# A target formation energy among crystals of four elements

Candidates: 13 crystals of four elements. Target formation energy: -2.0551 eV/atom, within 0.0700 eV/atom. Method: PBE in the unnamed plane-wave code, one candidate at a time.

The table below gives the known mean atomic mass of each candidate.

\begin{tabular}{lrr}
\hline
candidate & structure & mean atomic mass (u) \\
\hline
Zn2Cd4TeS5 & P3m1 & 72 \\
Zr10CuAuSn6 & P-31m & 105 \\
Cs2HgPdCl6 & I4/mmm & 79 \\
ZrTi3W4Si8 & Pm & 75 \\
BaHfTi2O6 & P4/mmm & 51 \\
Mg3ZnSn2O8 & Pm & 36 \\
ZrHfNbN3 & P3m1 & 67 \\
KSn2BiO6 & C2/m & 58 \\
GaIn3Cd2O8 & R-3m & 55 \\
HfTa2Nb2C5 & R3m & 79 \\
Ti3Mo3SiGe2 & P-62m & 67 \\
AlGa7Sb6N2 & R3m & 80 \\
Ni2Pt4Si5Ge & Pm & 93 \\
\hline
\end{tabular}

Earlier results for crystals of four elements show a trend. Those with a higher mean atomic mass mostly have a higher formation energy. This guides the choice.

1. The search starts with KSn2BiO6. The result is -1.4086 eV/atom.
2. The value lies above the target. A candidate with a lower mean atomic mass is needed. Mg3ZnSn2O8, at 36 u, gives -2.0151 eV/atom.

This crystal fits the requirement. No further candidates are needed.